Locating a required lattice parameter b among crystals of space group Pm that contain lead

Problem: 10 crystals of space group Pm that contain lead are candidates for a lattice parameter b of 4.5920 Å, within 0.0300 Å. We calculate them one by one with PBE in GPAW 26.7.0. Known beforehand is the mean atomic mass of every candidate:

```
candidate    mean atomic mass (u)
GePb3C2                       120
Hg2Pb2Se3S                    136
NbSi2Ge4Pb                     81
ZrSi2Ge4Pb                     81
Sn4Pb2Se3S3                   102
Cd2Pb2Se3S                    114
Si5Sn2Pb                       73
GeSn2Pb                       129
Zn2Pb2Se3S                    102
Cs4SnPb3I12                   140
```

Earlier results for crystals of space group Pm that contain lead show that a higher mean atomic mass mostly goes with a larger lattice parameter b. This guides the choice.

Calculating Si5Sn2Pb first yields a lattice parameter b of 4.2004 Å.

Since the value is too low, Sn4Pb2Se3S3 follows, its mean atomic mass being higher at 102 u. It yields 4.2381 Å.

This is too low, so a crystal with a higher mean atomic mass comes next: GeSn2Pb, with a mean atomic mass of 129 u. It gives 4.5874 Å.

This is the one looked for. It agrees with 4.5920 Å within the tolerance.